I am searching for the biaxial strain in the (001) plane that brings the mean nearest-neighbour distance of RuSi (P2_13) to 2.4752 Å, within 0.0080 Å. Each run is a SevenNet-0 calculation in SevenNet. My runs have to be done at one of 0, +1.2, +2.4 and +3.6 %.

At 0 % the result is 2.4932 Å. My starting point was already at the end of the range, and the result there was too high. That leaves only one direction to go, so the next run was +1.2 %, which gave 2.4519 Å. End of search, no setting found. The results for the neighbouring settings 0 % and +1.2 % bracket 2.4752 Å, yet both miss the tolerance. Best is 0 %, giving 2.4932 Å. By linear interpolation the target would sit near +0.5 %.